For Si (C2/m), what share of Si replaced by Ge gives a lattice parameter a of 14.18 Å within 0.03 Å? Calculations with MACE-MPA-0, done in MACE 0.3.16, will tell us. The calculations can only be run at the following settings: 0, 37.5, 62.5, 75 and 100 %.

Our first calculation is at 75 %. The result is 14.47 Å.

The value is above the target. With only one point we cannot yet say in which direction to move, so we try 37.5 % next and get 14.20 Å.

This result meets the target within the tolerance, so we stopped the search at this point.